Determination of the strain along [0001] under uniaxial stress that sets the volume per atom of CdSn3S4 (R-3m)

At which strain along [0001] under uniaxial stress does the volume per atom of CdSn3S4 (R-3m) come to 24.117 Å³, to within 0.030 Å³? Calculations with PBE in VASP 6.6.1 are used to find out. Calculations are available only at the following settings: -3, -1.5, 0, +1.5 and +3 %.

The search starts at 0 %, with a result of 23.978 Å³.

Stretching a crystal usually gives it more volume, and the value so far is too low. The next run accordingly uses +1.5 % and yields 24.105 Å³. This is within the tolerance, and the search ends.